Among 12 crystals of space group R3m, we look for one with a Young's modulus of 162.9 GPa, within 6.0 GPa, calculating the Young's modulus with PET-OMat-S+D3(BJ) in UPET for one candidate at a time. For reference, the table below lists the mean nearest-neighbour distance of each candidate, taken from earlier calculations.

```json
[
  {"candidate": "Mg2PBr", "mean nearest-neighbour distance (Å)": 2.482},
  {"candidate": "Cd2PI", "mean nearest-neighbour distance (Å)": 2.606},
  {"candidate": "Si3Ge6Sn5", "mean nearest-neighbour distance (Å)": 2.522},
  {"candidate": "CdPbTe2", "mean nearest-neighbour distance (Å)": 2.890},
  {"candidate": "As2Te2Se", "mean nearest-neighbour distance (Å)": 2.784},
  {"candidate": "Rb4CdAsP", "mean nearest-neighbour distance (Å)": 3.028},
  {"candidate": "Cd4HgS5", "mean nearest-neighbour distance (Å)": 2.541},
  {"candidate": "Mg2PCl", "mean nearest-neighbour distance (Å)": 2.453},
  {"candidate": "Y2Sc3In2N7", "mean nearest-neighbour distance (Å)": 2.300},
  {"candidate": "ScSb3Te2Se4", "mean nearest-neighbour distance (Å)": 2.854},
  {"candidate": "Mg2PI", "mean nearest-neighbour distance (Å)": 2.533},
  {"candidate": "CdSiN2", "mean nearest-neighbour distance (Å)": 1.837}
]
```

We are guided by earlier results for crystals of space group R3m, in which a larger mean nearest-neighbour distance mostly came with a lower Young's modulus.

1. The first candidate is Rb4CdAsP, with a Young's modulus of 16.5 GPa.
2. The value lies below the target, so we move to Mg2PCl, whose smaller mean nearest-neighbour distance of 2.453 Å should help. It gives 34.3 GPa.
3. The result falls short of the target, which points to a smaller mean nearest-neighbour distance. We therefore take CdSiN2 (1.837 Å) and obtain 162.7 GPa.

That result lies within the tolerance, which makes this crystal the one sought. The search took three runs in total.